**Finding the right strain along [0001] under uniaxial stress for a chosen band gap in TaNbAg2O6 (R-3)**

At which strain along [0001] under uniaxial stress does the band gap of TaNbAg2O6 (R-3) reach 3.35 eV, to within 0.01 eV? Calculations with HSE06@PBE in GPAW 26.7.0 can answer that. The structures themselves come from an earlier relaxation with PBEsol. The search is confined to -1, 0, +1 and +2 %, as these are the only settings at which runs can be made.

The first run, at 0 %, gives 3.42 eV. With the value too high and no direction yet known, the next calculation goes to −1 %. It returns 3.45 eV. Going by a straight line through the last two runs, the target should be near +2.3 %. The nearest setting, +2 %, produces 3.36 eV. This lands close enough to the target of 3.35 eV, and the search stops there.

Laid out in order, the runs described above look like this.

| strain (%) | band gap (eV) |
|---|---|
| 0 | 3.42 |
| −1 | 3.45 |
| 2 | 3.36 |